Among 12 crystals that contain cadmium, a crystal with a formation energy of −0.512 eV/atom, within 0.050 eV/atom, is sought. Calculations with PBEsol in VASP are carried out for one candidate after another. The following table lists the candidates together with their mean nearest-neighbour distance, taken from earlier calculations.

```
candidate           mean nearest-neighbour distance (Å)
Zn3Cd3Te5S (Cm)                                  2.5926
Na6CdI8 (Fm-3m)                                  3.0999
Al3InCd2Se8 (C2)                                 2.4537
CdNiPd2 (Pmm2)                                   2.6865
Cd3Bi2 (Pn-3m)                                   2.9836
Cd3Pd3As2 (Pm)                                   2.5930
Al2CdTe4 (P-42m)                                 2.6713
MgCd3O4 (Pm-3m)                                  2.3132
SrCd2SbP (P3m1)                                  2.8143
Zn3Cd3Se2S4 (P3m1)                               2.4191
CdZnS2 (Pm)                                      2.3802
MgZn2Cd3O6 (C2)                                  2.0352
```

Earlier results for crystals that contain cadmium show that those with a larger mean nearest-neighbour distance mostly have a higher formation energy. This was used to guide the choice of candidates.

First, MgCd3O4 is calculated, giving a formation energy of −1.428 eV/atom.

A crystal with a larger mean nearest-neighbour distance is required, as the last value is too low. SrCd2SbP, whose mean nearest-neighbour distance is 2.8143 Å, yields −0.519 eV/atom.

SrCd2SbP meets the target with −0.519 eV/atom, after two runs.